### Determination of the biaxial strain in the (001) plane required for a target density in TiPtSn (half-Heusler)

For TiPtSn (half-Heusler), the biaxial strain in the (001) plane required to bring the density to 9.834 g/cm³, within 0.030 g/cm³, was established by a series of PBE calculations with GPAW. The search is limited to the values -3, -1.5, 0, +1.5 and +3 %, at which calculations can be performed.

The first calculation, performed at 0 %, yielded 9.961 g/cm³. The value obtained so far was too high. Since stretching a crystal usually lowers its density, the search moved to +3 %, which gave 9.678 g/cm³. A straight line through the last two runs reaches the target at about +1.3 %. The nearest available setting, +1.5 %, gave 9.822 g/cm³. With this value, the target is reproduced within the tolerance, and the search was terminated.